Selecting one of the crystals that contain magnesium by its band gap

Goal: a band gap of 2.34 eV, within 0.08 eV. Candidates: 9 crystals that contain magnesium. Method: HSEsol in VASP, one candidate per run. Geometry: relaxed with PBE before the calculations shown here. The table below gives the mean atomic mass of all candidates. These values are known beforehand.

| candidate | structure | mean atomic mass (u) |
|---|---|---|
| MgMnTe2 | Pmn2_1 | 84 |
| MgHgTe2 | P6_3mc | 120 |
| MgSiN2 | R3m | 20 |
| Mg4HfN4 | P-43m | 37 |
| Mg4TiN4 | P-43m | 22 |
| MgGeO3 | R32 | 29 |
| MgPbO2 | P4/nmm | 66 |
| MgZnTe2 | Pmn2_1 | 86 |
| Na4MgTe2Cl2 | I4/mmm | 49 |

Earlier results for crystals that contain magnesium show that a higher mean atomic mass mostly goes with a smaller band gap. This guides the choice.

1. The search begins with MgSiN2, which gives 2.64 eV.
2. This is too high. So the next crystal should have a higher mean atomic mass. We take MgGeO3, with mean atomic mass 29 u. It gives 4.39 eV.
3. The result for MgGeO3 moved away from the target. This goes against the rule of thumb. So mean atomic mass is not all that counts. The search goes on. Since the result is too high, we choose a crystal with a higher mean atomic mass. This is MgZnTe2, at 86 u. Its result is 2.34 eV.

So the search ends with this crystal, close enough to 2.34 eV.